The aim is to find the biaxial strain in the (001) plane that brings the strain normal to the plane of Ta2Co3IrRu2 (C2/m) to 0.65 % within 0.09 %, using PBEsol calculations performed in VASP 6.6.1. The available runs are restricted to the settings -1.5, -0.75, +0.75 and +1.5 %.

At +0.75 %, the first run yields -0.42 %. It is known that a crystal that is stretched in a plane usually gets thinner across it. With the present value too low, the appropriate next setting is -0.75 %, and it gives 0.42 %.

The last two results, joined by a straight line, reach the target at roughly -1.16 %. At -1.5 %, the nearest available setting, the result is 0.85 %. No available setting reproduces the target of 0.65 % within the tolerance. It lies between the results for the neighbouring settings -1.5 % and -0.75 %, of which -1.5 % is closer, with 0.85 %. Linear interpolation between the two gives about -1.15 %.